**Selecting a crystal from films with (010) faces that contain gallium by its work function**

I search 17 films with (010) faces that contain gallium for a work function of 3.870 eV, within 0.030 eV, calculating each candidate in turn with PBE in GPAW.

From earlier calculations I already have the mean nearest-neighbour distance for every candidate:

<table>
<tr><th>candidate</th><th>crystal structure</th><th>film</th><th>mean nearest-neighbour distance (Å)</th></tr>
<tr><td>Ti4AlGaSi2(010)</td><td>–</td><td>10 Å, Al at the surface</td><td>2.552</td></tr>
<tr><td>Ga2Hg(010)</td><td>–</td><td>12 Å, Hg at the surface</td><td>2.794</td></tr>
<tr><td>Ga(010)</td><td>Cmce</td><td>11.7 Å</td><td>2.649</td></tr>
<tr><td>SrGa2In2(010)</td><td>Imm2</td><td>7.3 Å</td><td>2.905</td></tr>
<tr><td>TaNbGa6(010)</td><td>C2/m</td><td>3.8 Å</td><td>2.589</td></tr>
<tr><td>ZnGa4PtSi4(010)</td><td>–</td><td>12 Å, Si at the surface</td><td>2.467</td></tr>
<tr><td>Ti4GaCdSi2(010)</td><td>–</td><td>10 Å, Cd at the surface</td><td>2.608</td></tr>
<tr><td>NaLaGa8(010)</td><td>C2/m</td><td>8.9 Å</td><td>2.759</td></tr>
<tr><td>ZnAl4Ga4Pt(010)</td><td>–</td><td>12 Å, Al at the surface</td><td>2.536</td></tr>
<tr><td>Zn2Ga9Sn(010)</td><td>–</td><td>8 Å, Zn at the surface</td><td>2.615</td></tr>
<tr><td>Ga2As(010)</td><td>–</td><td>12 Å, As at the surface</td><td>2.585</td></tr>
<tr><td>ZnGa8Pt(010)</td><td>–</td><td>12 Å, Ga at the surface</td><td>2.570</td></tr>
<tr><td>AlGa2SbAs2(010)</td><td>Imm2</td><td>6.3 Å</td><td>2.525</td></tr>
<tr><td>Ti4GaSi2Ge(010)</td><td>–</td><td>10 Å, Ge at the surface</td><td>2.534</td></tr>
<tr><td>Ba6AlGa2As3(010)</td><td>–</td><td>8 Å, Ga at the surface</td><td>3.024</td></tr>
<tr><td>ZrGa2(010)</td><td>Cmmm</td><td>13.0 Å</td><td>2.806</td></tr>
<tr><td>CaZrGa2Pb2(010)</td><td>Amm2</td><td>8.7 Å</td><td>2.899</td></tr>
</table>

The choice follows what earlier results show for films with (010) faces that contain gallium, namely that the work function tends to fall as the mean nearest-neighbour distance rises. The first candidate is Ga2As(010), with a work function of 4.618 eV. Too high, so I move to a larger mean nearest-neighbour distance and pick CaZrGa2Pb2(010) (2.899 Å). The result is 3.749 eV. The straight line through the last two results crosses the target at a mean nearest-neighbour distance near 2.855 Å. The nearest candidate still open is ZrGa2(010), with 2.806 Å, and its result is 3.865 eV. This is the crystal I was looking for, so the search ends here.